## Finding a crystal with the right maximum zone-centre phonon frequency without LO shift among crystals of space group Amm2 that contain oxygen

Which of these 11 crystals of space group Amm2 that contain oxygen has a maximum zone-centre phonon frequency without LO shift of 541.6 cm⁻¹? We accept anything within 9.0 cm⁻¹ and check candidates one by one with PET-OMat-S calculations in UPET 0.3.1. The table below lists the mean nearest-neighbour distance for each candidate, taken from earlier calculations.

| candidate | mean nearest-neighbour distance (Å) |
|---|---|
| Hf3VO8 | 2.019 |
| HfWO5 | 1.932 |
| IrWO5 | 1.919 |
| GeSnO3 | 1.986 |
| NbFePb2O6 | 2.053 |
| Li12Sc4SO11 | 1.968 |
| YVPb2O6 | 2.006 |
| CaZn2CdO4 | 2.057 |
| TaWO5 | 1.940 |
| NaZr2FeO6 | 2.020 |
| ZrCo2WO8 | 1.846 |

To choose the next candidate, we lean on earlier results for crystals of space group Amm2 that contain oxygen, which show that those with a larger mean nearest-neighbour distance mostly have a lower maximum zone-centre phonon frequency without LO shift.

1. We start with HfWO5, and its maximum zone-centre phonon frequency without LO shift comes out as 865.0 cm⁻¹.
2. The result exceeds the target, so a larger mean nearest-neighbour distance is needed. CaZn2CdO4 has 2.057 Å and gives 544.1 cm⁻¹.

This is the one, so we stop the search here.